We looked for a crystal with a work function of 4.799 eV, give or take 0.030 eV, among 10 films that contain tin. Candidates were calculated one by one with PBE in GPAW 26.7.0.

Earlier calculations give the mean nearest-neighbour distance of each candidate, listed below.

| candidate | crystal structure | film | mean nearest-neighbour distance (Å) |
|---|---|---|---|
| AuPdSn8(010) | C222 | 11.8 Å | 2.810 |
| CuSnAs2(110) | I-42d | 6.2 Å | 2.525 |
| Ge2SnPb(11-20) | P3m1 | 6.7 Å | 2.741 |
| Ca2GeSn(010) | Amm2 | 9.4 Å | 2.922 |
| SnSb(110) | P4/mmm | 8.7 Å | 2.941 |
| Ge2Sn3(100) | P4/mbm | 8.0 Å | 2.842 |
| CdCu2Sn(11-20) | P-6m2 | 6.3 Å | 2.577 |
| Au3Sn8Bi4(001) | – | 10 Å, Bi at the surface | 2.851 |
| NaSn2As2(11-20) | R-3m | 8.1 Å | 2.745 |
| Li2MgAu2Sn(10-10) | – | 8 Å, Mg at the surface | 2.793 |

Earlier results for films that contain tin show that those with a larger mean nearest-neighbour distance mostly have a smaller work function. This helps decide which candidate to try next. The first candidate is Ca2GeSn(010), with a work function of 3.474 eV. Since that is too low, we pick CuSnAs2(110), whose mean nearest-neighbour distance is smaller at 2.525 Å. Its result is 4.807 eV. So this is the crystal we were looking for.